**Setting the surface energy of AlB2AsP2 (P3m1) by thickness of a film with (11-20) faces**

The question is at which thickness of a film with (11-20) faces the surface energy of AlB2AsP2 (P3m1) reaches 0.830 J/m², within 0.010 J/m². I answered it with PBEsol calculations in the unnamed plane-wave code. I can only run it at 5, 6.7, 8.3 and 10 Å.

The first run, at 10 Å, gives 0.720 J/m². Since the first run already used a setting at the end of the range, there was nowhere to go but back. Its value had been too low. I moved to 6.7 Å. That run gives 0.836 J/m². This is close enough to 0.830 J/m². The search ends after two runs.